We look for a crystal among 12 crystals that contain silicon whose band gap is 6.7 eV, to within 0.3 eV. Each candidate is calculated in turn, using r2SCAN+D3(BJ)-ATM in the unnamed plane-wave code.

Earlier calculations provide one mean nearest-neighbour distance per candidate. The table lists these values.

| candidate | mean nearest-neighbour distance (Å) |
|---|---|
| ZrTi2NbSi6Ge2 (C222) | 2.5790 |
| Si3GeO8 (P1) | 1.6238 |
| SiO2 (P3_221) | 1.6113 |
| MgZnSiGeP4 (I-4) | 2.3093 |
| TiWSi2Ge2 (F222) | 2.5382 |
| ThSiO4 (I4_1/amd) | 1.7580 |
| ZrSiO4 (Cmmm) | 1.8448 |
| ZrTiSi3Ge (C222) | 2.6102 |
| SiO2 (P4_2/mnm) | 1.7577 |
| Si3N4 (P31c) | 1.7242 |
| Zn2SiSnO6 (R3) | 1.8580 |
| Mg2SiGeP4 (I-4) | 2.3268 |

For crystals that contain silicon, earlier results link the mean nearest-neighbour distance and the band gap. Where the mean nearest-neighbour distance is larger, the band gap is mostly smaller. This guides the selection.

First, ZrTi2NbSi6Ge2 is calculated. The result is 0.0 eV. Too low, so we move to a smaller mean nearest-neighbour distance. The candidate is SiO2 (P3_221), at 1.6113 Å. The calculation yields 6.7 eV. This crystal fulfils the target of 6.7 eV. The search is complete.